The question is at which biaxial strain in the (0001) plane the mean nearest-neighbour distance of TaMo3Se4S4 (P3m1) reaches 2.508 Å, within 0.001 Å, and rev-vdW-DF2 calculations in VASP are used to find it. Keep in mind that the available settings are limited to -2, -1, 0, +1 and +2 %.

The first run, at 0 %, gives 2.493 Å. The value so far is too low, and since stretching a crystal usually moves its atoms apart, the next setting to try is +1 %, which gives 2.500 Å. From a straight line through the last two runs, the target should be met at around +2.1 %. The closest setting is +2 %, and it gives 2.508 Å. That is within the tolerance of the target, so the search stops here.